**Search over biaxial strain in the (11-20) plane for a target strain normal to the plane in Y (hcp)**

Which biaxial strain in the (11-20) plane gives Y (hcp) a strain normal to the plane of 0.513 %, within 0.100 %? Runs with PBE in CP2K are used to find it. Runs are available only at -1.5, -0.75, +0.75 and +1.5 %.

The first setting is +1.5 %. It gives -0.934 %. The last result was too low. The next setting was chosen on the side indicated by a known effect. That effect is that a crystal that is stretched in a plane usually gets thinner across it. With +0.75 %, the value is -0.476 %.

The last two runs, joined by a straight line, point to about -0.87 %. The next run is at -0.75 %, the nearest setting. It gives 0.498 %. This value lies close enough to the target of 0.513 %. The search is complete.